For Lu2ScAlO6 (I4/m), we search for the pressure that gives a lattice parameter c of 7.5490 Å, within 0.0050 Å, using PBEsol as implemented in GPAW. We compute this quantity only at 0, 4, 8 and 16 GPa.

The first run, at 0 GPa, gives 7.5827 Å.

With the current value too high, we turn to 4 GPa, because pressure usually shortens the lattice parameters. This run yields 7.5583 Å.

The last step goes the right way but not far enough, so we continue to 8 GPa, which gives 7.5344 Å.

The search ends without a match. Setting 4 GPa gives the closest result, 7.5583 Å, while the target of 7.5490 Å falls between the values for 4 GPa and 8 GPa. Interpolating linearly, we estimate that the target corresponds to about 5.6 GPa.